We search 9 point defects in crystals that contain gallium for a maximum gap near the Fermi level of 1.27 eV. The tolerance is 0.10 eV. Candidates are calculated one at a time with PBE in VASP 6.6.1. Previous calculations already give one property for each candidate. That property is the distance to the site's neighbours. The table shows it.

```
candidate   crystal structure                      defect  mean distance to neighbours (Å)
ScGaO3                    R3c  Cd-doped, cell of 40 atoms                           2.2890
GaPO4                     I-4  As-doped, cell of 30 atoms                           1.7153
Al3Ga4P7                  R3m                    8.33% Si                           2.2970
AlGa2AsP2                P3m1  Si-doped, cell of 24 atoms                           2.4203
AlGaO3                     Cm  Cl-doped, cell of 30 atoms                           2.2854
Ga2InAsP2               I-4m2  Ge-doped, cell of 30 atoms                           2.4535
Ga3AlN4                Pmc2_1  Ge-doped, cell of 32 atoms                           1.9355
AlGa5As2P4               P3m1  Zn-doped, cell of 36 atoms                           2.4202
Al2Ga2SnO8               C2/m                     6.25% P                           2.3432
```

For point defects in crystals that contain gallium, distance to the site's neighbours and maximum gap near the Fermi level tend to move in opposite directions. A larger distance to the site's neighbours mostly means a smaller maximum gap near the Fermi level. This trend steers the search.

We calculate Si-doped AlGa2AsP2 first. Its maximum gap near the Fermi level is 0.86 eV.

Below the target, so we move to a smaller distance to the site's neighbours. Al2Ga2SnO8 with 6.25% P (2.3432 Å) yields 0.81 eV.

The rule of thumb does not hold for Al2Ga2SnO8 with 6.25% P. Its result moved away from the target. Clearly, the distance to the site's neighbours is not the only factor. We are below the target. We pick a crystal with a smaller distance to the site's neighbours. That is Cl-doped AlGaO3, with 2.2854 Å, and it gives 2.40 eV.

The linear estimate from the last two results is a distance to the site's neighbours of about 2.3265 Å. Among the remaining candidates, Al3Ga4P7 with 8.33% Si is nearest, with 2.2970 Å. The result is 1.21 eV.

This is the crystal we wanted. No further candidates are needed.